**Screening sheets that contain titanium by ionisation energy**

To identify, among 13 sheets that contain titanium, a crystal with an ionisation energy of 5.506 eV to within 0.050 eV, PBE+D3(BJ) calculations in VASP 6.6.1 are carried out for one candidate after another.

Earlier calculations give the mean nearest-neighbour distance of each candidate, as listed in the table below.

```
candidate	form	mean nearest-neighbour distance (Å)
TiSn4S10	2 layers	2.5277
ZrTiSn2S8	single layer	2.4769
Hf2TiSnS8	single layer	2.4926
TiS3	2 layers	2.2473
ZrTiN2Cl2	single layer	2.2115
TiSnF8	2 layers	1.8898
Zr2TiSe3S3	2 layers	2.5106
TiSnSe4	single layer	2.6004
TiSeS	2 layers	2.4691
Ti2CO2	3 layers	1.8790
ZrHf2TiS8	single layer	2.4954
Hf4TiSe10	2 layers	2.6300
TiSnS4	single layer	2.4724
```

Among sheets that contain titanium, a larger mean nearest-neighbour distance has generally gone together with a lower ionisation energy in earlier results. The search makes use of this.

1. First in line is TiSn4S10, with a calculated ionisation energy of 6.449 eV.
2. Being too high, the result points towards a larger mean nearest-neighbour distance. The choice falls on Hf4TiSe10 (2.6300 Å), which gives 5.307 eV.
3. Of the candidates not yet calculated, TiSnSe4, with a mean nearest-neighbour distance of 2.6004 Å, lies nearest to the linear estimate of 2.6122 Å. It gives 5.484 eV.

This is the crystal that was looked for, and no further candidates need be examined.